**Finding the thickness of a film with (110) faces that gives GaP (zinc blende) a target band gap**

Question: at which thickness of a film with (110) faces does the band gap of GaP (zinc blende) reach 1.858 eV, within 0.040 eV? Calculations with HSE06@PBE in GPAW answer it. Before these calculations, the crystal structures had been relaxed with PBEsol. Settings are limited to 3.9, 7.7, 11.6 and 15.4 Å.

Starting at 15.4 Å gives 1.742 eV.

The opening run took the outermost setting and fell short of the target. This leaves a single direction open. Moving to 7.7 Å gives 1.864 eV.

The result is within tolerance, which ends the search after two runs.